The question was at which share of Pd replaced by Ni the volume per atom of CuPd2Sn (Pmmm) reached 15.5 Å³, within 0.1 Å³. We answered it with HSE06 calculations in the unnamed plane-wave code. We could run the calculations at 0, 25, 62.5, 87.5 and 100 % and at no other settings.

At 87.5 %, the first run gave 13.4 Å³. The result fell short. We needed a second point, so we ran at 100 %. The value was 13.1 Å³. We drew a straight line through the last two results. It hit the target near 0 %. We ran the closest setting, 0 %, and got 15.5 Å³. That fell within the tolerance. No further run was needed.